# Finding a crystal with a set volume per atom among crystals that contain zirconium

Among 15 crystals that contain zirconium, the aim was a volume per atom of 13.36 Å³ to within 0.50 Å³. Each candidate was calculated in turn with CHGNet 0.3.0+D3(BJ) in the chgnet package. The mean atomic mass was already known for each candidate and is listed below.

| candidate | structure | mean atomic mass (u) |
|---|---|---|
| ZrHf3Si4S4 | I4mm | 72 |
| ZrHf2TiO8 | I-4 | 52 |
| ZrHfO4 | P2_1/m | 56 |
| ZrHf3S8 | C2/m | 74 |
| ZrHfS4 | C2/m | 66 |
| Zr3Se2S4 | P-1 | 62 |
| ZrTiO4 | I4_1/a | 34 |
| BaZrO3 | cubic perovskite | 55 |
| ZrHfSe4 | P-4m2 | 98 |
| ZrHfO4 | P2_1 | 56 |
| ZrS2 | CdI2 type | 52 |
| ZrSnS4 | P2/m | 56 |
| ZrNCl | Pmmn | 47 |
| ZrHfSiO6 | P2 | 44 |
| Sr2ZrTiO6 | P4/mmm | 41 |

In earlier results for crystals that contain zirconium, the volume per atom was mostly larger when the mean atomic mass was higher. The candidates were chosen with this in mind.

The first candidate was ZrHf3S8, with a volume per atom of 22.10 Å³. To bring the value down, we picked ZrNCl, with a lower mean atomic mass of 47 u, and obtained 19.83 Å³. Since the result was too high, we chose Sr2ZrTiO6, with a lower mean atomic mass of 41 u. It gave 13.28 Å³. This was the crystal the search had been looking for, found after three runs.